Calculations with PBEsol, run in VASP, are used to find the strain along [001] under uniaxial stress at which Si3SnO8 (P2/m) has an effective hole mass of 1.294 mₑ to within 0.002 mₑ. The available settings are limited to -1.5, -0.75, 0, +0.75 and +1.5 %.

The first run, at 0 %, gives 1.318 mₑ. Too high, but a single run cannot show which way to go. A second run at +0.75 % gives 1.346 mₑ. Drawing a straight line through the last two results gives about −0.64 %, so the next run is at −0.75 %, the nearest setting. It gives 1.298 mₑ. That moved towards the target but fell short. Going further, to −1.5 %, gives 1.288 mₑ. Between −1.5 % and −0.75 % the result crosses 1.294 mₑ, but no available setting gets close enough. The nearer of the two is −0.75 % (1.298 mₑ). A straight-line estimate places the target at about −1.05 %.